Which biaxial strain in the (0001) plane gives GaSe (P-6m2) the volume per atom we want

So for GaSe (P-6m2), we're looking for the biaxial strain in the (0001) plane where the volume per atom comes out at 24.8 Å³, within 0.1 Å³. The runs are PBE+D3(BJ), done in VASP. We can't pick any setting we like. We can run at 0, +1.2, +2.4 and +3.6 %, and only there.

Start with 0 %. It comes out at 24.4 Å³.

Our value is too low. Because stretching a crystal usually gives it more volume, the next step is +2.4 %. It gives 25.2 Å³.

The straight line through the last two results reaches the target near +1.2 %. So next is +1.2 %, the closest we have. That gives 24.8 Å³.

Close enough to 24.8 Å³. We can stop.